We seek the pressure at which the mean nearest-neighbour distance of HfW3Mo2N6 (P-3m1) reaches 2.162 Å within 0.001 Å, using calculations with PBEsol in GPAW. Calculations are available only at 0, 4, 8 and 16 GPa.

Starting at 0 GPa, the result is 2.174 Å. Because pressure usually brings the atoms closer together, a value that is too high calls for 8 GPa. This gives 2.160 Å. Between 0 GPa and 8 GPa the result must pass the target, so we run at 4 GPa in between, obtaining 2.166 Å. The search ends without a match: 4 GPa and 8 GPa are adjacent settings whose results bracket 2.162 Å, but both lie outside the tolerance. 8 GPa comes closest, at 2.160 Å, and a straight line between the two results meets the target near 6.7 GPa.